Screening crystals that contain gallium for a chosen elastic constant C11

Among 12 crystals that contain gallium, we look for one whose elastic constant C11 equals 169 GPa to within 5 GPa. The elastic constant C11 is calculated with PW91 in SIESTA 5.4.2, one candidate after another.

From earlier calculations we already know the mean nearest-neighbour distance of each candidate, as listed in the following table.

| candidate | structure | mean nearest-neighbour distance (Å) |
|---|---|---|
| Ga2Pt | antifluorite | 2.61 |
| SrGa2 | P6/mmm | 2.85 |
| GaP | wurtzite | 2.40 |
| YGaN2 | P-4m2 | 2.10 |
| LaGa2 | P6/mmm | 2.79 |
| GaH2F | P4/mmm | 1.80 |
| GaAlSb2 | P3m1 | 2.70 |
| CaGa2Se4 | I-4 | 2.53 |
| YGa2 | P6/mmm | 2.69 |
| LuGaIn2 | P4/mmm | 3.15 |
| GaBP2 | R3m | 2.12 |
| GaAlN2 | P3m1 | 1.93 |

Our choice is guided by earlier results for crystals that contain gallium, in which a larger mean nearest-neighbour distance mostly went along with a lower elastic constant C11.

1. The first candidate is LaGa2, and the calculation gives an elastic constant C11 of 152 GPa.
2. Since the value is too low, the search turns to a smaller mean nearest-neighbour distance, choosing YGa2 (2.69 Å). It gives 170 GPa.

Since this is within the tolerance of the target, this crystal is the one we were looking for.